**Finding the biaxial strain in the (001) plane at which GeS2 (Ibam) reaches a chosen minimum direct gap**

This part asks at which biaxial strain in the (001) plane the minimum direct gap of GeS2 (Ibam) comes to 2.286 eV, with a tolerance of 0.006 eV. To answer this, calculations were run with SCAN in VASP 6.6.1. Before these calculations, the crystal structures were relaxed with r2SCAN+D3(BJ), which is another method. No settings other than -2.4, -1.2, 0, +1.2 and +2.4 % can be used in the calculations.

A first run is made at +2.4 %, and it gives 2.389 eV. Since the first result was too high and it came from the setting at the very end of the range, the search had to move in the only direction left. This led to +1.2 %, which gave 2.352 eV.

From the last two runs, a straight line would reach the target near -0.9 %. Since the nearest available setting is -1.2 %, the next run uses it and gives 2.288 eV. With this value inside the tolerance, the search is finished.